Calculations with MACE-MPA-0 in MACE 0.3.16 locate the biaxial strain in the (0001) plane that brings the density of Hf2Ti2NbC5 (R3m) to 8.721 g/cm³, within 0.020 g/cm³. The computed data cover only the settings -1.5, -0.75, 0, +0.75 and +1.5 %.

The search starts at 0 %, with 8.808 g/cm³. The result is too high, and because stretching a crystal usually lowers its density, the correction points toward +0.75 %. The run there gives 8.716 g/cm³. This meets the target within the tolerance and concludes the search.